To find which of 11 films with (001) faces has an electron affinity of 3.64 eV within 0.10 eV, I calculated the electron affinity for one candidate at a time with PBEsol in VASP 6.6.1. Earlier calculations give the following band gaps for the candidates:

| candidate | crystal structure | film | band gap (eV) |
|---|---|---|---|
| La5Bi5S2O18(001) | – | 10 Å, S at the surface | 0.29 |
| ZrS2(001) | P2_1/c | 12.4 Å | 0.98 |
| AgCl(001) | rock salt | 16.3 Å | 0.84 |
| Li3AgHN(001) | – | 10 Å, Ag at the surface | 1.13 |
| SnF2(001) | P4_12_12 | 10.3 Å | 2.83 |
| NaMgSb(001) | P4/nmm | 7.6 Å | 1.29 |
| ScAlO3(001) | Pnma | 9.8 Å | 3.60 |
| Al2Ga2GeO8(001) | C2/m | 15.2 Å | 1.45 |
| Cs3HF2(001) | Immm | 6.4 Å | 2.80 |
| CaTiO3(001) | Pnma | 10.7 Å | 2.71 |
| CdSe2O5(001) | C2/c | 10.4 Å | 3.15 |

What helps in picking candidates is that, for films with (001) faces, earlier results mostly pair a larger band gap with a smaller electron affinity. The first candidate is Cs3HF2(001), and its electron affinity comes out at 0.78 eV. That is too low, so the next candidate should have a smaller band gap: AgCl(001), with 0.84 eV. It gives 4.52 eV. Drawing a straight line through the last two points, the target sits near a band gap of 1.30 eV. The closest remaining crystal is NaMgSb(001), at 1.29 eV, which gives 1.90 eV. A straight line through the last two results puts the target at a band gap of about 0.99 eV. Of the remaining candidates, ZrS2(001) comes nearest (0.98 eV), and it gives 4.46 eV. A linear estimate from the last two results suggests a band gap of about 1.08 eV. Among those left, Li3AgHN(001) is closest with 1.13 eV. Its result is 3.67 eV. So this crystal is the one, found after five runs.